In this section, the biaxial strain in the (0001) plane was sought at which the mean nearest-neighbour distance of Al2O3 (R-3c) reached 1.822 Å to within 0.002 Å. The runs were made with r2SCAN in VASP. Only the settings -3, -2, -1 and 0 % were open to calculation.

The first run, at −1 %, gave 1.844 Å.

So far the result had been too high. It is known that stretching a crystal usually moves its atoms apart. The search therefore moved to −3 %, and this gave 1.823 Å. The result was therefore close enough to the target of 1.822 Å, and no further runs were made.